To find the strain along [100] under uniaxial stress at which CaTiO3 (I4/mcm) has a volume per atom of 11.61 Å³ (within 0.01 Å³), I did a series of PBE runs with VASP 6.6.1. The set-up only allows runs at 0, +0.75, +1.5 and +2.25 %, so I can't check any intermediate values.

Starting at 0 %, I obtained 11.48 Å³. So far the value had come out too low. As stretching a crystal usually gives it more volume, the sensible next step was +1.5 %, and that run gave 11.57 Å³. Fitting a straight line to the last two runs points to about +2.17 %. The run at +2.25 %, as close to that as the settings allow, gave 11.62 Å³. That falls within the tolerance, so no further runs were needed.